At what pressure is the lattice parameter c of Sc2AlP3 (P-6m2) equal to 9.21 Å, within 0.01 Å? We answer with PBEsol runs in VASP. The available settings are limited to 0, 2.5, 5 and 10 GPa.

The first run, at 0 GPa, gives 9.27 Å. The value is too high. We know that pressure usually shortens the lattice parameters, so 5 GPa is the setting to try, and it yields 9.15 Å. A linear estimate gives about 2.5 GPa. The nearest setting that can be run is 2.5 GPa. It gives 9.21 Å. This lies within the tolerance, so the search ends after three runs.